Target: a formation energy of -2.3015 eV/atom (within 0.1000 eV/atom) among 16 crystals of space group Cmmm. Candidates are calculated one at a time with PBEsol using VASP 6.6.1. The mean atomic mass is already known for each candidate:

| candidate | mean atomic mass (u) |
|---|---|
| MgCdF4 | 35.45 |
| VCrO4 | 27.82 |
| Co5W2Mo | 94.79 |
| Zr2NbRuN4 | 54.06 |
| SrCaFe4As4 | 65.08 |
| TaAlO4 | 45.32 |
| FeNi3 | 57.98 |
| Mg7ZnSe8 | 54.21 |
| Zr3Nb2WN6 | 60.61 |
| Mg3ZnF8 | 24.19 |
| YSc2InN4 | 43.71 |
| LaLuMgGe2 | 96.69 |
| GaCuO2 | 41.32 |
| MnAl4Co2Ni | 42.43 |
| InWO4 | 60.44 |
| TiSi3O8 | 21.68 |

Within crystals of space group Cmmm, earlier data link a higher mean atomic mass with a higher formation energy in most cases. This guides the choice, and the rule is not applied beyond crystals of space group Cmmm. First candidate: FeNi3, giving -0.0302 eV/atom. The result exceeds the target. Next is TiSi3O8, whose mean atomic mass is lower at 21.68 u, and it gives -2.8402 eV/atom. The last two results, joined by a straight line, point to a mean atomic mass of about 28.64 u. Of the remaining crystals, VCrO4 (27.82 u) is nearest, with -2.2476 eV/atom. The search stops here, since this crystal meets the target. Total: three runs.